Among 11 crystals that contain zinc, the aim is one with a band gap of 3.758 eV, within 0.100 eV. Candidates are calculated one after another with LDA in SIESTA. The crystal structures had been relaxed with r2SCAN before these calculations.

The table gives the known mean atomic mass of each candidate.

| candidate | structure | mean atomic mass (u) |
|---|---|---|
| ZnCd3HgSe5 | Cc | 99.8 |
| ZnSiN2 | Pna2_1 | 30.4 |
| ZnAl4CdO8 | F-43m | 29.6 |
| Mg7ZnO8 | P2/m | 22.7 |
| Zn5PbSe6 | P3m1 | 84.0 |
| ZnCuO2 | I4_1/amd | 40.2 |
| Zn2CdO3 | P3m1 | 48.5 |
| ZnSn2Pb3Te6 | P4mm | 140.8 |
| ZnCO3 | R-3c | 25.1 |
| Zn3SiO | Imma | 48.0 |
| MgZnO2 | R-3m | 30.4 |

Earlier results for crystals that contain zinc point to a rule that holds for most of them: a higher mean atomic mass goes with a smaller band gap. The candidates were picked on that basis.

The search begins with Zn3SiO, whose band gap is 0.000 eV. The result is below the target, so I took Mg7ZnO8, with a lower mean atomic mass of 22.7 u. It gives 3.914 eV. A linear estimate through the last two results puts the mean atomic mass at about 23.7 u. The nearest remaining crystal, ZnCO3 at 25.1 u, gives 3.707 eV. This is the crystal I was looking for, so the search ends here.